At what biaxial strain in the (001) plane does the effective hole mass of BaClF (P4/nmm) reach 1.464 mₑ, to within 0.007 mₑ? This is answered with a series of PBEsol calculations in VASP 6.6.1. No intermediate settings are available, as runs are limited to 0, +0.75, +1.5 and +2.25 %.

We start at 0 %, which gives 1.480 mₑ.

The first run used a setting at the end of the available range, and its result was too high. Only settings on one side therefore remain, and the next to try is +1.5 %, which gives 1.415 mₑ.

The target lies between the results at 0 % and +1.5 %, so the next run is at +0.75 %, between the two. It gives 1.444 mₑ.

No setting meets the tolerance. The target of 1.464 mₑ lies between the results for the neighbouring settings 0 % and +0.75 %, but neither is close enough. The nearer is 0 %, at 1.480 mₑ. A straight line between the two results reaches the target at about +0.33 %.